**The density of crystals that contain selenium: picking a crystal that meets a target**

Here is a search problem. Which of these 12 crystals that contain selenium has a density of 3.1 g/cm³ to within 0.2 g/cm³? We answer it with SevenNet at the SevenNet-l3i5+D3(BJ) level, one candidate after another. To guide the choice, we use the mean atomic mass, which is known for all candidates:

| candidate | mean atomic mass (u) |
|---|---|
| BiSbTeSe2 (R3m) | 123.26 |
| Bi4Se5S (Pm) | 126.28 |
| Ga3SeS2 (C2/m) | 58.71 |
| Mo4Se7S (P3m1) | 80.72 |
| W2TeSe2S (P3m1) | 114.21 |
| Mg8TeSeS6 (Cm) | 37.09 |
| Ga4In4Se7S (P3m1) | 82.69 |
| Mg2SeS (P3m1) | 39.91 |
| Sb6Te6Se2S (Cm) | 112.41 |
| Cd3HgTe2Se2 (P3m1) | 118.87 |
| HfSn2Se4S2 (Cm) | 88.43 |
| Al2SeS (P-6m2) | 41.25 |

For crystals that contain selenium, earlier results show the mean atomic mass and the density mostly rising together, so a higher mean atomic mass suggests a higher density. That guides our choice. First up is Mg8TeSeS6, with a result of 2.6 g/cm³. This is too low, so a crystal with a higher mean atomic mass is chosen next: Al2SeS, with a mean atomic mass of 41.25 u. It gives 3.0 g/cm³. So this crystal is the one we were looking for.